Task: find the biaxial strain in the (010) plane that gave HfVO4 (Pc) a volume per atom of 11.081 Å³, to within 0.010 Å³. The calculations were done with SevenNet-0 in SevenNet. Calculations were limited to the settings -1.5, -0.75, 0, +0.75 and +1.5 %.

The first run, at 0 %, gave 11.012 Å³.

At this stage the value was too low. It is known that stretching a crystal usually gives it more volume. The search therefore continued with +1.5 %, and the result was 11.148 Å³.

From the last two runs, a linear estimate put the target at about +0.76 %. The nearest setting we could use was +0.75 %. It gave 11.078 Å³.

The search was finished after three runs: at +0.75 %, the value came to 11.078 Å³.